## Mercury-doped crystals screened by substitution energy

Among 13 mercury-doped crystals, one with a substitution energy of 2.41 eV, within 0.09 eV, was sought. Each candidate was calculated in turn with MACE-MPA-0 in MACE 0.3.16.

The distance to the site's neighbours of each candidate was known from earlier calculations and is listed below.

```
candidate    crystal structure                                                                defect  mean distance to neighbours (Å)
Al2AsP                     R3m  Hg-doped, +4.5% biaxial strain in the (0001) plane, cell of 28 atoms                            2.673
GaIn2SbAs2                P3m1                                            Hg-doped, cell of 36 atoms                            2.772
Al2GaCo3                P4/mmm                                            Hg-doped, cell of 24 atoms                            2.606
Cu3AsSe4                 I-42m                                            Hg-doped, cell of 32 atoms                            2.675
GaPt6Bi                 P4/mmm                                            Hg-doped, cell of 32 atoms                            2.884
ScAl2In3N6                P31m                                            Hg-doped, cell of 36 atoms                            2.278
Li8AlGa3Rh4              P-43m                                            Hg-doped, cell of 32 atoms                            2.726
Ga2In2SbAs3                R3m                                            Hg-doped, cell of 32 atoms                            2.678
Al4As3P                   Amm2                                            Hg-doped, cell of 64 atoms                            2.629
LuCu2O4                 I4_1/a                                            Hg-doped, cell of 28 atoms                            2.237
InTlTe2                 I4/mcm                                            Hg-doped, cell of 32 atoms                            3.663
LaIn5Ir                 P4/mmm                                            Hg-doped, cell of 28 atoms                            3.340
InSb               zinc blende                                            Hg-doped, cell of 32 atoms                            2.838
```

Candidates were chosen using a trend seen in earlier results for mercury-doped crystals, where a larger distance to the site's neighbours mostly came with a lower substitution energy.

The search started from Hg-doped LaIn5Ir, which gave 0.24 eV. This was too low, so a crystal with a smaller distance to the site's neighbours came next: Hg-doped ScAl2In3N6, with a distance to the site's neighbours of 2.278 Å. It gave 2.63 eV. The result was above the target, and the next candidate was chosen with a larger distance to the site's neighbours. This was Hg-doped Al2GaCo3 (2.606 Å), which gave 2.47 eV. With this, the crystal matching 2.41 eV had been found, after three runs.